At which pressure does the density of ZrHfO4 (Cmmm) come to 7.85 g/cm³, within 0.02 g/cm³? This is answered with LDA in Quantum ESPRESSO 7.5. Runs are available only at 0, 4, 8 and 12 GPa.

The search starts at 0 GPa. This gives 7.59 g/cm³.
The result so far is too low. Since pressure raises the density, the next setting is 4 GPa. It gives 7.71 g/cm³.
A straight line through the last two points crosses the target at about 8.7 GPa. The run at 8 GPa, the nearest setting, gives 7.84 g/cm³.
That is within the tolerance, so no further run is needed.